## Search for a target density among crystals that contain carbon

We search 14 crystals that contain carbon for a density of 4.90 g/cm³, within 0.40 g/cm³, calculating one candidate at a time with MACE-MPA-0 in MACE 0.3.16.

Each candidate's mean atomic mass is known beforehand and is given here.

```
candidate           mean atomic mass (u)
Ti2Ta2NbC5 (R3m)                   61.06
Ti2CN (P4/mmm)                     30.44
NaLi2C3N3O3 (Cm)                   13.58
SiCO4 (P1)                         17.35
Nb4AlC3 (P6_3/mmc)                 54.33
NbC (NiAs type)                    52.46
LaCO (C2/m)                        55.64
BaCO3 (P6_3/mmc)                   39.47
Ta3NbC2 (P2_1/m)                  109.96
Ti2V2WC5 (R-3m)                    44.15
Ti2TaNbC4 (P4/mmm)                 52.20
Si2C (C2/m)                        22.73
HfTa7C5 (R3m)                     115.78
K2PdC2 (P-3m1)                     41.73
```

Among crystals that contain carbon, a higher mean atomic mass has mostly gone with a higher density in earlier results, and the search uses this as a guide.

The first candidate is NbC, with a density of 7.69 g/cm³.

This is too high, so a crystal with a lower mean atomic mass is next: Ti2CN, with a mean atomic mass of 30.44 u. It gives 5.13 g/cm³.

This crystal meets the target of 4.90 g/cm³ within the tolerance, and the search stops.